Problem: find the pressure for which the density of MoSn4S10 (P-3m1) is 4.98 g/cm³, within 0.03 g/cm³. Method: calculations with vdW-DF-cx, carried out in SIESTA. Runs are possible at 0, 2, 4 and 6 GPa and at no other setting.

The search begins with a run at 0 GPa, which gives 4.61 g/cm³. The value so far is too low. Since pressure raises the density, the next setting to try is 2 GPa, which gives 4.82 g/cm³. The linear estimate from the last two runs is about 3.5 GPa. The closest setting we can use is 4 GPa, and there the result is 4.98 g/cm³. That result is close enough to 4.98 g/cm³, and the search stops after three runs.

To close, the runs are gathered in one table, kept in the order in which they were made.

```
pressure (GPa)  density (g/cm³)
0                          4.61
2                          4.82
4                          4.98
```